The task is to find, among 10 crystals of space group P4/mmm that contain nitrogen, a crystal whose maximum zone-centre phonon frequency without LO shift is 2129 cm⁻¹ within 5 cm⁻¹. We use PET-OMAD-S in UPET 0.3.1 and calculate one candidate after the other.

Earlier calculations give the mean nearest-neighbour distance of each candidate, listed in the table below.

| candidate | mean nearest-neighbour distance (Å) |
|---|---|
| HfNbCN | 2.2299 |
| ScGaN2 | 2.1794 |
| Hf3TiN4 | 2.1752 |
| Sr6CSN2 | 2.6667 |
| ZrAlCN | 2.2061 |
| ZrNbN2 | 2.2323 |
| TiNbCN | 2.1702 |
| Nb2SiN | 2.3800 |
| RbN3 | 1.6551 |
| TiMoCN | 2.1196 |

Earlier results for crystals of space group P4/mmm that contain nitrogen show that those with a larger mean nearest-neighbour distance mostly have a lower maximum zone-centre phonon frequency without LO shift. We use this to guide the choice.

For Hf3TiN4, our first candidate, the calculation gives 644 cm⁻¹.

The result is below the target. We therefore pick a crystal with a smaller mean nearest-neighbour distance, RbN3 (1.6551 Å), and get 2132 cm⁻¹.

This lies within the tolerance of the target, so we have found our crystal.